Finding a wanted density among crystals with the rock-salt structure

The question is which of 10 crystals with the rock-salt structure has a density of 3.570 g/cm³, within 0.200 g/cm³. I calculated the density for one candidate at a time, with PBE in the unnamed code.

The mean atomic mass is already known for each candidate. Here it is:

| candidate | mean atomic mass (u) |
|---|---|
| ScW | 114 |
| MnS | 43 |
| BP | 21 |
| AlGa | 48 |
| MnSe | 67 |
| SiN | 21 |
| MnO | 35 |
| InAs | 95 |
| ZnS | 49 |
| CoW | 121 |

For crystals with the rock-salt structure, earlier results link the two properties. Those with a higher mean atomic mass mostly have a higher density. I picked candidates on that basis.

The search began with AlGa. That gives 4.101 g/cm³. The result is above the target. I moved to a crystal with a lower mean atomic mass, MnS with 43 u. It comes out at 4.341 g/cm³. MnS took the result further from the target. That shows the mean atomic mass is only a rough guide. To bring the value down, I turned to a crystal with a lower mean atomic mass. That was MnO, at 35 u, which gave 5.389 g/cm³. The rule of thumb doesn't hold for MnO. Its result moved away from the target, so mean atomic mass is not the whole story. To bring the value down, a crystal with a lower mean atomic mass is needed. BP, with 21 u, gives 3.442 g/cm³. That matches the target of 3.570 g/cm³. The search ends with this crystal, after four runs.